Task: find the strain along [001] under uniaxial stress at which the mean nearest-neighbour distance of GdNi (Cmcm) reaches 2.7239 Å, within 0.0020 Å. Each trial is a PBE calculation in VASP. For this exercise, the available settings are limited to -3.6, -2.4, -1.2 and 0 %.

The search begins at -1.2 %, which gives 2.7372 Å. So far the result is too high, and it is known that stretching a crystal usually moves its atoms apart. The search therefore continues with -3.6 % and obtains 2.7112 Å. Next, a linear estimate from the last two runs gives about -2.4 %, so the run is made at -2.4 %. It gives 2.7238 Å. With this, the result is within the tolerance and we stop after three runs.